We are given 10 crystals of space group Pmn2_1 that contain oxygen and need one with a lattice parameter a of 3.280 Å, to within 0.040 Å. Candidates are calculated one by one using LDA in VASP 6.6.1. For every candidate, the mean atomic mass is known in advance:

\begin{tabular}{lr}
\hline
candidate & mean atomic mass (u) \\
\hline
TiGeO4 & 30.7 \\
ZrWO5 & 50.7 \\
FeHO2 & 22.2 \\
InHO2 & 37.0 \\
WSnO5 & 54.6 \\
TiWO5 & 44.5 \\
TaVO4 & 49.3 \\
TaNbO5 & 50.6 \\
NbVO4 & 34.6 \\
HfWO5 & 63.2 \\
\hline
\end{tabular}

To guide the choice, we use a trend from earlier results for crystals of space group Pmn2_1 that contain oxygen: those with a higher mean atomic mass mostly have a larger lattice parameter a. We begin with NbVO4 and obtain 2.912 Å. Too low, then. Next is TiWO5, whose mean atomic mass of 44.5 u is higher, and it yields 3.772 Å. Drawing a straight line through the last two points suggests a mean atomic mass of roughly 38.8 u. We take InHO2, with 37.0 u, and obtain 3.261 Å. Since this crystal meets the target, the search is complete after three runs.